Finding the biaxial strain in the (010) plane at which Mg2As2O7 (C2/m) reached the in-plane stress we wanted

We used the unnamed code with PBE to work out which biaxial strain in the (010) plane gave Mg2As2O7 (C2/m) an in-plane stress of 2.55 GPa, allowing 0.50 GPa either way. Only the settings -3, -1.5, +1.5 and +3 % are admissible for the calculations.

The first run, at -3 %, gave -4.90 GPa.

At this point the value was too low. We knew that more stretching needs more tensile stress, so we moved to -1.5 %, which gave -2.46 GPa.

Joining the last two results with a straight line pointed to about +1.6 % for the target. The run at +1.5 %, the nearest available setting, gave 2.44 GPa.

That fell inside the tolerance, and we were done after three runs.